Calculations with PBEsol in the unnamed code are used to find the share of Si replaced by As at which the lattice parameter c of Ta2Si (I4/mcm) equals 5.0389 Å to within 0.0030 Å. Within this work, runs are possible at 0, 6.25, 12.5 and 25 % and at no other settings.

First, 25 % is tried, giving 5.1077 Å. A value that is too high at an end of the range leaves just one direction to go. So the search moves to 12.5 %. This run gives 5.0722 Å. According to a linear estimate from the last two runs, the target lies near 0.8 %. The closest available setting, 0 %, gives 5.0391 Å. With this value inside the tolerance, the search is complete after three runs.